# Screening of crystals that contain gallium by effective electron mass

Among 14 crystals that contain gallium, a crystal with an effective electron mass of 0.216 mₑ, to within 0.010 mₑ, was sought. Candidates were calculated one after another with LDA, using GPAW. The atomic positions and cell shapes were taken from an earlier relaxation with r2SCAN. Previously calculated values of the band gap for the candidates were as follows.

```
candidate	structure	band gap (eV)
GaAl3N4	Cm	3.629
ScAl2GaN4	Pm	3.263
LuAlGa2Se6	R3	0.358
Ga6In2SbAsP6	P1	0.512
AlGa3O6	R3	3.437
YAl2GaO6	R3	4.051
LuAlGa2S6	R3	1.078
YGaO3	R3c	3.775
Lu3GaO6	R3	3.690
GaInCdS4	Ama2	1.024
Al4Ga2As3P3	Pm	1.200
Sc2GaInSe6	R3	0.902
GaInS3	Cc	1.098
LuAlGa2O6	R3	3.140
```

For crystals that contain gallium, previous results indicated that the band gap and the effective electron mass mostly rose together, those with a larger band gap having a larger effective electron mass. This informed the selection.

For LuAlGa2O6, the first candidate, the calculated effective electron mass was 0.319 mₑ. As the value exceeded the target, the next candidate was Al4Ga2As3P3, whose band gap was smaller at 1.200 eV. The result was 0.336 mₑ. Contrary to the rule of thumb, the calculation for Al4Ga2As3P3 led away from the target. The band gap was therefore not a complete guide. To lower the result, a candidate with a smaller band gap was selected, namely Ga6In2SbAsP6 (0.512 eV). It gave 0.056 mₑ. By a linear estimate from the two latest results, the target corresponds to a band gap of about 0.905 eV. The closest remaining candidate, Sc2GaInSe6 at 0.902 eV, yielded 0.209 mₑ. With this result the search was complete, as the crystal met the target.